**Finding the biaxial strain in the (0001) plane that gives ScGe2SbTe5 (P3m1) a chosen mean nearest-neighbour distance**

This page records a search for the biaxial strain in the (0001) plane at which the mean nearest-neighbour distance of ScGe2SbTe5 (P3m1) comes to 2.9321 Å, with a tolerance of 0.0030 Å. All runs use rev-vdW-DF2 in VASP. The set of possible runs is fixed: -3, -1.5, 0, +1.5 and +3 %.

The search begins with a run at -1.5 %, giving 2.9162 Å.
So far the result is too low, and we know that stretching a crystal usually moves its atoms apart. That points to 0 % as the next setting. It gives 2.9316 Å.
This meets the target of 2.9321 Å within the tolerance, so no further runs are needed.